Tuning the volume per atom of InAg (R-3m) by biaxial strain in the (0001) plane

To see at which biaxial strain in the (0001) plane InAg (R-3m) attains a volume per atom of 21.059 Å³, within 0.040 Å³, we run a sequence of calculations with PET-MAD-S 1.6 in UPET 0.3.1. It is worth stating the constraint explicitly: the only settings available for runs are 0, +1, +2 and +3 %.

We begin at 0 % and obtain 20.564 Å³.
The value so far is too low. Since stretching a crystal usually gives it more volume, the next setting should lie on the side this indicates, and so we take +2 %, which gives 21.032 Å³.
That lies within the tolerance of the target, so the search ends here.